The task is to find which of 10 films that contain oxygen has an electron affinity of 4.4 eV, within 0.1 eV. For this, the electron affinity of one candidate after another is calculated with PBE, using VASP 6.6.1.

For each candidate, the band gap has been calculated before. The values are as follows.

\begin{tabular}{lrrr}
\hline
candidate & crystal structure & film & band gap (eV) \\
\hline
MgBe3O4(11-20) & P3m1 & 4.3 Å & 3.69 \\
LiInO2(001) & I4\_1/amd & 7.1 Å & 0.87 \\
SnO2(010) & – & 12 Å, O at the surface & 0.91 \\
La3LuO6(11-20) & P3m1 & 7.7 Å & 2.77 \\
MgZn2CdO4(110) & Amm2 & 7.7 Å & 0.64 \\
AlInO3(10-10) & P6\_3/mmc & 8.5 Å & 1.27 \\
SiO2(001) & P4\_2/mnm & 6.7 Å & 2.26 \\
ScTaO4(010) & C2/c & 10.8 Å & 3.63 \\
ZrTiO4(100) & I-4m2 & 3.9 Å & 3.54 \\
NbInO4(001) & P2/c & 7.8 Å & 2.46 \\
\hline
\end{tabular}

From earlier results it is known that, for films that contain oxygen, the electron affinity is mostly smaller when the band gap is larger. This rule, which is limited to films that contain oxygen, is followed here.

1. To begin with, the electron affinity of ZrTiO4(100) is calculated. It is 3.6 eV.
2. A smaller band gap should bring the value up, so La3LuO6(11-20) is chosen, with 2.77 eV. Its result is 1.3 eV.
3. For La3LuO6(11-20), the result moved away from the target rather than towards it. It can be seen that band gap is not the only thing that matters. The search is therefore carried on. A smaller band gap should bring the value up, so MgZn2CdO4(110) is chosen, with 0.64 eV. Its result is 4.6 eV.
4. By a linear estimate through the last two points, a band gap of about 0.77 eV would be needed. Of the candidates not yet calculated, LiInO2(001) comes nearest, at 0.87 eV, and its result is 4.4 eV.

This result lies within the tolerance, and the search among the crystals is stopped here after four runs.